Which of 10 crystals of the CdI2 type has a Young's modulus of 232.2 GPa, within 8.0 GPa? To answer this, the Young's modulus is calculated candidate by candidate at the PET-OMat-S level using UPET. The table below gives the mean nearest-neighbour distance of each candidate, taken from previous calculations.

| candidate | mean nearest-neighbour distance (Å) |
|---|---|
| Nb2Ge | 2.667 |
| LiAg2 | 2.766 |
| LiAu2 | 2.695 |
| CoCu2 | 2.511 |
| Co2Rh | 2.502 |
| TaMo2 | 2.760 |
| Ag2Cl | 2.793 |
| LiCu2 | 2.574 |
| VCo2 | 2.488 |
| Ta2B | 2.261 |

The choice of candidates is guided by the observation, from earlier results for crystals of the CdI2 type, that a larger mean nearest-neighbour distance tends to coincide with a lower Young's modulus. For the first candidate, LiAg2, the calculated Young's modulus is 50.7 GPa. The result is below the target, so VCo2, with a smaller mean nearest-neighbour distance of 2.488 Å, is calculated next and gives 87.4 GPa. As this falls short of the target, a crystal with a smaller mean nearest-neighbour distance is chosen next: Ta2B, with 2.261 Å, which gives 240.1 GPa. Agreement with 232.2 GPa is achieved within the tolerance, identifying this crystal as the one sought.